The aim is to find the biaxial strain in the (001) plane at which Zn2CdHgTe4 (Cm) has a volume per atom of 32.012 Å³, within 0.030 Å³. The volume per atom is calculated with r2SCAN in VASP 6.6.1. Calculations are available only at -1, -0.5, 0, +0.5 and +1 %.

A first calculation at -0.5 % gives 31.727 Å³.

Given that stretching a crystal usually gives it more volume and that the present value is too low, the next run uses +0.5 %. Its result is 32.031 Å³.

With this result inside the tolerance, the search is complete after two runs.